What we set out to find was the biaxial strain in the (001) plane that brought the mean nearest-neighbour distance of GaAl3N4 (Cm) to 1.887 Å within 0.001 Å, using PBEsol calculations in VASP. Only the settings -1.2, 0, +1.2 and +2.4 % are admissible for the calculations.

The first run, at 0 %, gave 1.898 Å. Since stretching a crystal usually moves its atoms apart, and our value was too high, we went to -1.2 % next. It came out at 1.887 Å. That landed within the tolerance, which ended the search.